## Adjusting biaxial strain in the (010) plane to reach a target band gap in BN (Fmm2)

The aim is to find the biaxial strain in the (010) plane at which the band gap of BN (Fmm2) reaches 3.685 eV, within 0.020 eV, using GFN1-xTB calculations in tblite 0.8.0. We can run the calculations at -2.4, -1.2, 0, +1.2 and +2.4 %, and at no other settings.

At 0 %, the first result is 3.786 eV. The result lies above the target. To find out which way to move, a second run is made at -2.4 %, giving 3.980 eV. A straight line through the last two runs reaches the target at about +1.2 %. The nearest available setting is +1.2 %, which gives 3.693 eV. This lies within the tolerance, so the search ends here.